Using PBE in VASP 6.6.1, we calculate the minimum direct gap of 14 crystals of space group I-42m that contain oxygen one at a time until we find one that reaches 1.747 eV within 0.100 eV.

From earlier calculations we already know the formation energy of each candidate, as listed in the following table.

```
candidate  formation energy (eV/atom)
La2WO6                          −2.97
NaScZr2O6                       −3.04
NaLaSn2O6                       −2.09
CaZr2PbO6                       −2.88
LuYSc2O6                        −3.33
NaLaZr2O6                       −3.19
CaLi2SiO4                       −2.71
CaLi2PbO4                       −1.83
SrZr2PbO6                       −2.90
BaZrAl2O6                       −2.88
BaZr2PbO6                       −2.89
NaLaHf2O6                       −3.28
LaLuAl2O6                       −3.28
ScTi2AgO6                       −2.57
```

Among crystals of space group I-42m that contain oxygen, a higher formation energy has mostly gone together with a smaller minimum direct gap in earlier results. We use this trend to decide which candidate to try next.

The first candidate is BaZr2PbO6, and the calculation gives a minimum direct gap of 3.365 eV. Since the result is too high, NaLaSn2O6 comes next. Its formation energy of −2.09 eV/atom is higher. The calculation gives 1.702 eV. This crystal thus meets the target of 1.747 eV within the tolerance, and the search is complete after two runs.